At which biaxial strain in the (001) plane does LiZnP (half-Heusler) attain a mean nearest-neighbour distance of 2.4678 Å within 0.0020 Å? I address this question with PET-OMAD-S in UPET 0.3.1. For this question I was limited to -2, -1, 0, +1 and +2 %.

I begin at 0 %, where I find 2.4556 Å. At this point my result was too low. It is known that stretching a crystal usually moves its atoms apart, so the next setting I chose was +1 %, and it yielded 2.4674 Å. The result agrees with 2.4678 Å within the tolerance, which concluded the search. In total I made two runs.